This section traces a search for the strain along [110] under uniaxial stress at which the mean nearest-neighbour distance of Si (diamond) equals 2.3655 Å, within 0.0003 Å, based on SCC-DFTB calculations performed in DFTB+ 25.1. Calculations are available only at the following settings: -2, -1, 0, +1 and +2 %.

The first run, at 0 %, gives 2.3641 Å. The current value is too low, and the physics offers a clear guide here: stretching a crystal usually moves its atoms apart. Following this, the search turns to +2 %, where the value is 2.3657 Å. The value falls within the tolerance, and the search stops here, having used two runs.